## Target lattice parameter c of In3Cu3Ag4 (Amm2) and the corresponding pressure

For In3Cu3Ag4 (Amm2), the pressure that brings the lattice parameter c to 23.46 Å within 0.08 Å was sought through calculations with PBEsol in SIESTA. Calculations can be performed only at the following settings: 0, 5, 10 and 20 GPa.

At 0 GPa, the first calculation yielded 25.08 Å. Because pressure usually shortens the lattice parameters, a value that is too high indicates on which side the next setting should lie. Accordingly, 5 GPa was tried, with a result of 24.49 Å.

A linear estimate from the last two runs places the target near 13.7 GPa. The run was made at 10 GPa, the closest setting available, and gave 24.07 Å. According to a straight line through the two latest results, the target lies at about 17.3 GPa. At 20 GPa, the nearest possible setting, 23.50 Å was obtained. As this falls within the tolerance, no further settings were examined.